The question was which of these 11 crystals of space group I2_12_12_1 reaches a Debye temperature of 238.7 K, give or take 8.0 K. I worked through them one by one with PET-OMAD-S in UPET. I already had the mean nearest-neighbour distance of every candidate from previous calculations, listed below.

```
candidate  mean nearest-neighbour distance (Å)
SiGePbN4                                 1.818
AlGaSbAs                                 2.513
ZnSiSbAs                                 2.462
MgSiSbAs                                 2.495
SiGeSnN4                                 1.804
ZnSiAsP                                  2.314
MgSiAsP                                  2.355
ZnPbAsP                                  2.446
MgGeAsP                                  2.414
MgGeSbAs                                 2.551
AlGaBiAs                                 2.539
```

Among crystals of space group I2_12_12_1, a larger mean nearest-neighbour distance has mostly gone with a lower Debye temperature in earlier results. I let that steer which candidate to try.

1. For MgSiAsP, my first calculation, I got 351.0 K.
2. The result exceeded the target, and a candidate with a larger mean nearest-neighbour distance was chosen, MgGeSbAs at 2.551 Å. This gave 229.0 K.
3. From a linear estimate based on the last two results, the target should be near a mean nearest-neighbour distance of 2.535 Å. The closest remaining candidate is AlGaBiAs, at 2.539 Å, which gave 237.8 K.

So this one fits, and I did not need to look further.